## Finding the share of Ga replaced by Al that gives ZnGa4CdO8 (F-43m) a target mean nearest-neighbour distance

The aim is to find the share of Ga replaced by Al at which ZnGa4CdO8 (F-43m) has a mean nearest-neighbour distance of 1.929 Å (tolerance 0.002 Å). Calculations were run with LDA in SIESTA. The available settings are limited to 0, 25, 50, 75 and 100 %.

At 100 %, the starting point, the result is 1.923 Å.

An undershoot at the very first run, which used the outermost setting, leaves a single direction open. Moving one step in that direction, to 75 %, gives 1.929 Å. The value is accepted, being within the tolerance, and the search ends.